## Adjustment of the mean nearest-neighbour distance of NiPtSi (half-Heusler) by variation of the pressure

It is to be determined at which pressure a mean nearest-neighbour distance of 2.4052 Å ± 0.0040 Å is obtained for NiPtSi (half-Heusler). PET-OMat-S calculations are run in UPET for this. The runs are restricted to 0, 5, 10, 15 and 20 GPa.

At 0 GPa, a value of 2.4305 Å is found in the first run. Because pressure usually brings the atoms closer together, a value that is too high indicates on which side the next setting should lie. The setting 10 GPa was taken and yielded 2.3874 Å.

The linear estimate from the last two runs is about 5.9 GPa. At 5 GPa, the closest setting available, 2.4078 Å is obtained. The target of 2.4052 Å is reached within the tolerance. No further settings were tried.